The goal is a density of 4.41 g/cm³ for Sc2AlN3 (Immm), with a tolerance of 0.02 g/cm³. We vary the biaxial strain in the (001) plane and calculate each case with CHGNet 0.3.0+D3(BJ) in the chgnet package. The choice is restricted. Runs are possible at -3, -1.5, 0, +1.5 and +3 %, and not at values in between.

A first calculation at 0 % gives 4.33 g/cm³. Here the result is too low. Since stretching a crystal usually lowers its density, we can tell where to look rather than guess. The next run uses -1.5 %, and it yields 4.41 g/cm³. That value is near enough to the target, so we stop after two runs.